# Matching a target effective electron mass within crystals of space group P4/m

Task: among 9 crystals of space group P4/m, find one with an effective electron mass of 0.21 mₑ, within 0.01 mₑ. Method: r2SCAN. Program: VASP. One candidate per run. The structures used here come from a relaxation with PBEsol. That step came first. Earlier calculations give the band gap of each candidate. The table lists them.

```
candidate    band gap (eV)
Li2TiWO6              1.86
Li2TaNbO6             2.48
Sr2HfPbO6             2.03
Li2WPbO6              0.49
Sr2ZrHfO6             4.02
Sr2HfTiO6             2.91
Li2WGeO6              2.08
Sr2HfSnO6             4.25
Sr4ZrHf3O12           4.57
```

Earlier results for crystals of space group P4/m show a trend. Those with a larger band gap mostly have a larger effective electron mass. This guides the choice of candidates.

Run 1 is for Sr2HfSnO6. It gives 0.48 mₑ. Too high. So the next candidate has a smaller band gap. This is Li2TiWO6, at 1.86 eV. Result: 0.51 mₑ. The result of Li2TiWO6 contradicts the rule of thumb. It lies further from the target. The band gap is not the only factor. The search goes on. Being above the target, this calls for a smaller band gap. Li2WPbO6, at 0.49 eV, gives 0.21 mₑ. It matches 0.21 mₑ within the tolerance. The search ends with this crystal.